The task is to find, among 13 point defects in crystals that contain sulfur, a crystal with a maximum gap near the Fermi level of 0.206 eV, to within 0.050 eV. Each candidate is calculated separately with PBE in CP2K.

The distance to the site's neighbours of each candidate has been calculated before. These results are collected below.

```
candidate  crystal structure                                                               defect  mean distance to neighbours (Å)
WMoS4                      –                                                      16.7% In, sheet                            2.585
Ge3TeSeS                  Cm                                            P-doped, cell of 24 atoms                            2.524
Pb3Se2S                 Immm                                           Li-doped, cell of 30 atoms                            3.018
Pb3TeS2                P-3m1                                           As-doped, cell of 24 atoms                            3.064
WTeS                       –                                                        25% Sb, sheet                            2.804
SnS2                   Fd-3m                                           In-doped, cell of 24 atoms                            2.663
PbS                   I4/mmm  Cl-doped, −0.5% biaxial strain in the (001) plane, cell of 32 atoms                            3.117
ZrSO                  P4/nmm                                           As-doped, cell of 24 atoms                            2.959
SnPb4S5                 Immm                                                             12.5% Li                            2.895
HfS2                       –                                    Br-doped, sheet, cell of 36 atoms                            2.854
Zn4Te2SeS               Amm2                                                             12.5% Cu                            2.506
Ga2HgS4                  I-4                        25% Si, +1% biaxial strain in the (001) plane                            2.157
CdZnS2                 P-4m2                                           Au-doped, cell of 32 atoms                            2.494
```

Among point defects in crystals that contain sulfur, a larger distance to the site's neighbours has mostly gone with a smaller maximum gap near the Fermi level in earlier results. This helps us decide which candidate to try.

First in line is WMoS4 with 16.7% In. The calculated maximum gap near the Fermi level is 0.734 eV. Too high. To bring the value down, we move to a larger distance to the site's neighbours. The next candidate is SnPb4S5 with 12.5% Li with 2.895 Å, and it gives 0.285 eV. From the last two points, a straight line gives a distance to the site's neighbours of about 2.950 Å for the target. We pick As-doped ZrSO, whose distance to the site's neighbours of 2.959 Å is nearest, and obtain 0.373 eV. For As-doped ZrSO the value went the wrong way, although the rule of thumb said otherwise. The distance to the site's neighbours alone does not decide the outcome, and we continue. We are above the target, so the next crystal should have a larger distance to the site's neighbours. As-doped Pb3TeS2 fits, with 3.064 Å, and gives 0.206 eV. This crystal meets the target of 0.206 eV. The search took four runs.